**Matching a target band gap within crystals that contain lead**

Calculations with rVV10 in Quantum ESPRESSO are used, one candidate at a time, to find which of 11 crystals that contain lead reaches a band gap of 0.648 eV, allowing 0.030 eV.

Earlier calculations have already provided the formation energy of every candidate, summarised in the table that follows.

```
candidate    structure  formation energy (eV/atom)
PbP               C2/m                      0.1045
HgPbS2            P3m1                     -0.2892
Pb2SeS          P4/nmm                     -0.6328
PbTe         rock salt                     -0.4086
SiPbAs2            R3m                      0.1283
AlSiPbH           P3m1                      0.2246
ScPbPI2          P-6m2                     -0.6808
Pb4NClF4            Cm                     -1.5005
Si3Ge2PbC2        P3m1                      0.2349
PbAs2Te2Se2       R-3m                     -0.1841
GePbSe2         Pmc2_1                     -0.3996
```

Within crystals that contain lead, previous results suggest that a higher formation energy usually comes with a smaller band gap, so the formation energy serves as a guide.

1. The first candidate is HgPbS2, with a calculated band gap of 0.506 eV.
2. That is too low, so a crystal with a lower formation energy is chosen next: GePbSe2, whose formation energy is -0.3996 eV/atom. It gives 0.641 eV.

With this the result falls inside the tolerance, which identifies the crystal that was looked for.